Screening crystals of space group Pmm2 for a chosen minimum direct gap

Which of these 10 crystals of space group Pmm2 has a minimum direct gap of 1.6 eV? We accept anything within 0.1 eV and check candidates one by one with HSE06 calculations in VASP 6.6.1. We took the structures as relaxed with rev-vdW-DF2 and did not relax them again.

Here is the mean atomic mass of each candidate, known before the search starts.

| candidate | mean atomic mass (u) |
|---|---|
| WMo3S8 | 61 |
| AlGaB2N4 | 22 |
| Pb4Se3S | 137 |
| WMo3Te8 | 124 |
| InPb2PO6 | 66 |
| W3MoSe8 | 107 |
| Al3B5N8 | 15 |
| TaInPb2O6 | 81 |
| NbInPb2O6 | 72 |
| Al3B5P8 | 24 |

Earlier results give a useful rule for crystals of space group Pmm2: where the mean atomic mass is higher, the minimum direct gap is mostly smaller. We let this guide the choice.

We begin with AlGaB2N4. The calculation gives 4.0 eV. Too high. W3MoSe8, whose mean atomic mass is 107 u, is higher in mean atomic mass and gives 1.6 eV. This is the crystal we were looking for, so the search ends here.